A minimum direct gap of 1.1 eV, to within 0.2 eV, is sought among 13 crystals that contain silicon. One candidate at a time is calculated with r2SCAN in VASP. For each candidate, the mean nearest-neighbour distance from earlier calculations is given in the table below.

| candidate | mean nearest-neighbour distance (Å) |
|---|---|
| SrSi6N8 (Imm2) | 1.78 |
| YInSi2O7 (C2) | 1.73 |
| Si2GeSnO8 (C2/m) | 1.82 |
| LuScSi2O7 (C2/c) | 1.72 |
| SiO2 (C2) | 1.61 |
| Hf2TiSiO8 (I-4m2) | 1.78 |
| Si6GeSn (R3m) | 2.41 |
| Ca3SiTe (P-6m2) | 3.11 |
| Hf3SiGe2N8 (Pm) | 1.87 |
| SiC (Pnnm) | 1.75 |
| HgSiO3 (R32) | 1.90 |
| Al2Si2O7 (C2/c) | 1.64 |
| Hg2SiH2O5 (Imm2) | 1.51 |

Among crystals that contain silicon, those with a larger mean nearest-neighbour distance have mostly been found to have a smaller minimum direct gap. The choice is guided accordingly.

The first candidate is SiC, and its minimum direct gap comes out as 2.3 eV.

The value exceeds the target. Next, HgSiO3 is chosen for its larger mean nearest-neighbour distance (1.90 Å), and 1.0 eV is obtained.

The crystal looked for is thus identified, its result matching the target of 1.1 eV.